### Screening silicon-doped crystals that contain nitrogen by substitution energy

The task is to find which of 12 silicon-doped crystals that contain nitrogen has a substitution energy of 1.75 eV, within 0.20 eV. The substitution energy is calculated with PBEsol in the unnamed plane-wave code, one candidate at a time.

The following table gives, for each candidate, the change in volume per atom obtained in earlier calculations.

| candidate | crystal structure | defect | change in volume (%) |
|---|---|---|---|
| YN | P6_3/mmc | Si-doped, cell of 48 atoms | 2.42 |
| In3P2N | P3m1 | Si-doped, cell of 24 atoms | 4.08 |
| AlGa2In3N6 | Cm | Si-doped, cell of 36 atoms | -0.60 |
| AlIn3N4 | Cm | Si-doped, cell of 32 atoms | 4.11 |
| Ti2AlN | P6_3/mmc | Si-doped, cell of 32 atoms | -0.97 |
| MgScGaSnN4 | Pm | Si-doped, +3.6% biaxial strain in the (100) plane, cell of 32 atoms | 4.36 |
| GaAl3N4 | Pm | Si-doped, cell of 32 atoms | 0.18 |
| GaIn2AsN2 | Imm2 | Si-doped, cell of 30 atoms | 3.35 |
| Ca2NCl | R-3m | Si-doped, cell of 28 atoms | 5.72 |
| Sc3Ga2InN6 | Cm | Si-doped, cell of 24 atoms | -1.93 |
| Al2Ga4P5N | C2 | Si-doped, cell of 36 atoms | -0.32 |
| ZrZnN2 | P3m1 | Si-doped, cell of 36 atoms | 2.77 |

In earlier results for silicon-doped crystals that contain nitrogen, the crystals whose change in volume per atom is larger mostly have a substitution energy that is higher. This trend guides the choice. The first candidate is Si-doped In3P2N, whose substitution energy comes out as 0.21 eV. Too low. Following the rule of thumb, we choose Si-doped Ca2NCl, whose change in volume per atom of 5.72 % is larger, and find 4.13 eV. A straight line through the last two results puts the target at a change in volume per atom of about 4.72 %. Of the remaining candidates, Si-doped MgScGaSnN4 comes nearest, at 4.36 %, and it gives 4.07 eV. Since the value is too high, the next candidate is Si-doped AlIn3N4, with a smaller change in volume per atom of 4.11 %. Its result is 3.87 eV. At this point the search ends without a match. The results so far, together with the rule that guided the search, indicate that the crystal we want should have a change in volume per atom between 4.08 % and 4.11 %. None of the untried candidates falls in that range. The closest result came from Si-doped In3P2N, at 0.21 eV.